Search for a given transverse speed of sound in crystals of space group Cmmm

The search covers 8 crystals of space group Cmmm for a transverse speed of sound of 0.8 km/s, within 0.1 km/s. Each candidate is run separately with PBE in SIESTA.

The mean nearest-neighbour distance of every candidate is known from earlier calculations and listed below.

| candidate | mean nearest-neighbour distance (Å) |
|---|---|
| Li5Mg3 | 2.95 |
| NbAlO4 | 1.96 |
| Zr3GeO8 | 2.02 |
| Ni5Si3 | 2.37 |
| GeSn3O8 | 2.02 |
| Sc3AlN4 | 2.19 |
| Al2Co | 2.49 |
| InAg2Sn | 3.12 |

For crystals of space group Cmmm, earlier results suggest that the transverse speed of sound is mostly lower where the mean nearest-neighbour distance is larger, so the choice follows the mean nearest-neighbour distance.

The search starts with Li5Mg3, which gives 3.1 km/s. To come down, the next choice is InAg2Sn, whose mean nearest-neighbour distance of 3.12 Å is larger. It gives 0.8 km/s. This crystal fits the target, so the search stops here.